Choice of biaxial strain in the (001) plane for a target density in NbAlO4 (C2/m)

This entry determines, by PBE calculations in GPAW 26.7.0, the biaxial strain in the (001) plane at which NbAlO4 (C2/m) attains a density of 4.465 g/cm³ within 0.010 g/cm³. For this question I am restricted to runs at -4.5, -3, -1.5 and 0 %.

At 0 % the result is 4.230 g/cm³.

Because stretching a crystal usually lowers its density, a value that is too low tells me which side to search. I choose -3 % and obtain 4.398 g/cm³.

From the last two runs, a straight line points to about -4.2 %. At -4.5 %, the nearest available setting, the result is 4.467 g/cm³.

This is within the tolerance, so I stop here.

I list all runs described above in the order in which I made them.

| strain (%) | density (g/cm³) |
|---|---|
| 0 | 4.230 |
| -3 | 4.398 |
| -4.5 | 4.467 |